Target: a phonon-limited resistivity at 300 K of 5.18 μΩ cm for Ir (fcc), within 0.04 μΩ cm. Calculations with r2SCAN in the unnamed plane-wave code search over strain along [001] under uniaxial stress. Available settings for runs: 0, +1.2, +2.4 and +3.6 %, and none in between.

At +1.2 %, the result is 4.90 μΩ cm. Too low so far. With a single run the direction is unknown, so 0 % is tried next: 4.71 μΩ cm. The change moved the result away from the target. At +3.6 %, on the opposite side, it is 5.53 μΩ cm. On a straight line through the last two points, the target lies at about +2.1 %. A run at the nearest setting, +2.4 %, gives 5.16 μΩ cm. That is close enough to 5.18 μΩ cm, within tolerance, so no further run is made.